At which strain along [100] under uniaxial stress does the density of LaYAl2O6 (I-42m) come to 6.064 g/cm³, within 0.006 g/cm³? Runs with PBEsol in VASP 6.6.1 were made to find out. Only the settings -3.6, -2.4, -1.2 and 0 % were available for the runs.

At 0 %, the first run gave 6.022 g/cm³. The result up to this point was too low, and stretching a crystal usually lowers its density. The search therefore went on with −1.2 %, which gave 6.061 g/cm³. The value lay within the tolerance, which ended the search.